Which of 13 crystals of space group R3m that contain nitrogen has a basal-plane Drude plasma energy of 4.90 eV, within 0.10 eV? We calculate the basal-plane Drude plasma energy for one candidate at a time with r2SCAN in the unnamed code.

Each candidate's volume per atom has been calculated before, and the values are gathered here.

| candidate | volume per atom (Å³) |
|---|---|
| TiWN | 12.1 |
| TaMoN | 12.7 |
| AlInSbN | 21.6 |
| Ti2AlN | 13.1 |
| RuWN | 11.6 |
| Ti2GaN | 12.9 |
| WMoN | 12.0 |
| TiTaCN | 10.4 |
| Zr2CN | 15.8 |
| ZrNbCN | 11.7 |
| TiVCN | 9.3 |
| Ti2InN | 14.3 |
| HfTiCN | 11.0 |

Looking at earlier results for crystals of space group R3m that contain nitrogen, a larger volume per atom usually comes with a lower basal-plane Drude plasma energy. The search makes use of this. The search opens with TaMoN, and its basal-plane Drude plasma energy is 4.26 eV. With the result below the target, we try HfTiCN, whose volume per atom of 11.0 Å³ is smaller. Its result is 6.20 eV. From a linear estimate based on the last two results, the target lies at a volume per atom of about 12.1 Å³. Among those left, TiWN is nearest (12.1 Å³) and gives 4.77 eV. A linear estimate from the last two results points to a volume per atom near 12.0 Å³. The nearest remaining candidate is WMoN, at 12.0 Å³, which yields 4.87 eV. That makes it the crystal the search was after, and it ends after four runs.